### Selecting from films that contain cadmium by band gap

Among 10 films that contain cadmium, we seek one with a band gap of 0.91 eV (within 0.09 eV). Candidates are calculated singly, with LDA in GPAW 26.7.0, until one meets this. The following table shows the mean nearest-neighbour distance of the candidates, as found in earlier calculations.

\begin{tabular}{lrrr}
\hline
candidate & crystal structure & film & mean nearest-neighbour distance (Å) \\
\hline
CdF2(110) & fluorite & 7.5 Å & 2.2379 \\
CdSe(10-10) & wurtzite & 14.8 Å & 2.5630 \\
Mg3Cd(111) & – & 8 Å, Cd at the surface & 3.0512 \\
Cd3Te2S(10-10) & – & 12 Å, S at the surface & 2.6134 \\
LiCd(311) & Fd-3m & 7.8 Å & 2.6989 \\
CdTe(10-10) & – & 12 Å, Te at the surface & 2.7370 \\
Mg9CdBi2(111) & – & 8 Å, Bi at the surface & 3.0507 \\
CdS(001) & rock salt & 8.1 Å & 2.6246 \\
Li3Al5Cd2(110) & – & 11 Å, Cd at the surface & 2.7294 \\
Cd2TeSe(11-20) & P3m1 & 4.4 Å & 2.5729 \\
\hline
\end{tabular}

Earlier results for films that contain cadmium show that those with a larger mean nearest-neighbour distance mostly have a smaller band gap. This guides the choice of the next candidate. We start with Li3Al5Cd2(110). Its band gap is 0.00 eV. Since the value falls short of the target, the next candidate should have a smaller mean nearest-neighbour distance. This is CdSe(10-10), at 2.5630 Å, which yields 0.92 eV. Since this agrees with 0.91 eV, the crystal sought has been found, after two runs.